### Matching a required maximum gap near the Fermi level within point defects in crystals that contain aluminium

The question is which of these 12 point defects in crystals that contain aluminium has a maximum gap near the Fermi level of 0.62 eV, within 0.10 eV. The maximum gap near the Fermi level is calculated with PBEsol in VASP 6.6.1, one candidate at a time.

Here is the distance to the site's neighbours of each candidate, taken from earlier calculations:

```
candidate    crystal structure                      defect  mean distance to neighbours (Å)
ScAlIn2O6                   R3                      25% Zn                           2.1512
ScAlO3                     R32  Ga-doped, cell of 40 atoms                           2.0207
AlGaInP3                  P3m1  Hg-doped, cell of 36 atoms                           2.5164
Al4SbAs3                 P-43m  Te-doped, cell of 32 atoms                           2.7178
YScAl2N4                  R-3m   O-doped, cell of 32 atoms                           2.2628
ScAl3O6                     R3                     8.33% N                           1.9951
Al2Ga2SbAs3              P-4m2  Si-doped, cell of 32 atoms                           2.4499
AlGa5P6                   P3m1  In-doped, cell of 36 atoms                           2.5067
Al3Ga2P4N                   Cm  Zn-doped, cell of 30 atoms                           2.3148
Al2GaAsP2                 Imm2  Sn-doped, cell of 30 atoms                           2.5627
Al3Ga2InAs6                 Cm  Sn-doped, cell of 24 atoms                           2.6493
Zn3Al2S6                    R3  As-doped, cell of 33 atoms                           2.3376
```

Among point defects in crystals that contain aluminium, a larger distance to the site's neighbours has mostly gone with a smaller maximum gap near the Fermi level in earlier results, so the next candidate is chosen accordingly.

The first candidate is Hg-doped AlGaInP3, with a maximum gap near the Fermi level of 0.85 eV.

That is too high, so the next pick has a larger distance to the site's neighbours: Sn-doped Al2GaAsP2, with 2.5627 Å. It gives 1.28 eV.

Sn-doped Al2GaAsP2 broke the rule of thumb and moved the result away from the target, so more than the distance to the site's neighbours is involved. The search continues. To bring the value down, the next candidate has a larger distance to the site's neighbours: Te-doped Al4SbAs3 (2.7178 Å). The result is 0.66 eV.

That result is within the tolerance of the target, so this is the crystal the search was after.